We want to find, among 11 crystals of space group P3m1 that contain carbon, one whose formation energy is 0.64 eV/atom to within 0.05 eV/atom. Each candidate is calculated in turn with PBEsol in VASP. The table below lists the volume per atom of each candidate, taken from earlier calculations.

```
candidate  volume per atom (Å³)
HfSnPbC                   21.10
Si5GeC6                   10.60
HfMoC                     13.79
Si5PbC6                   11.49
Si5SnC6                   11.22
Si2PbC3                   12.71
TaNb3CN3                  13.03
HfMo2CN2                  10.53
ZrSi5C6                   11.22
NbCrSi3C5                 11.07
Nb2VCN2                   10.13
```

In earlier results for crystals of space group P3m1 that contain carbon, the volume per atom and the formation energy mostly rise together, those with a larger volume per atom having a higher formation energy. We follow this trend in choosing. The search opens with Si5GeC6, whose formation energy is −0.16 eV/atom. The value lies below the target, so the next candidate should have a larger volume per atom. We choose HfMoC (13.79 Å³) and obtain −0.48 eV/atom. Contrary to the rule of thumb, HfMoC takes us further from the target. The volume per atom alone does not decide the outcome. Being below the target, this points to a larger volume per atom, so we try HfSnPbC at 21.10 Å³. It yields 0.67 eV/atom. This is the crystal we wanted, and the search ended after three runs.